The question was at which biaxial strain in the (0001) plane the volume per atom of ThGa2 (P6/mmm) comes to 21.879 Å³, within 0.030 Å³. I answered it by calculations with PBEsol in the unnamed code. Only the settings -1.5, -0.75, 0, +0.75 and +1.5 % can be run, and no values in between.

I began at -1.5 %, which gave 21.231 Å³.

With the result too low, I relied on the fact that stretching a crystal usually gives it more volume. That points towards -0.75 %, which gave 21.390 Å³.

Drawing a straight line through the last two results, one arrives at about +1.56 %. The closest setting available is +1.5 %, and it gave 21.864 Å³.

With this result the target is met within the tolerance, after three runs.

The runs described above are listed below in the order in which they were made.

| strain (%) | volume per atom (Å³) |
|---|---|
| -1.5 | 21.231 |
| -0.75 | 21.390 |
| 1.5 | 21.864 |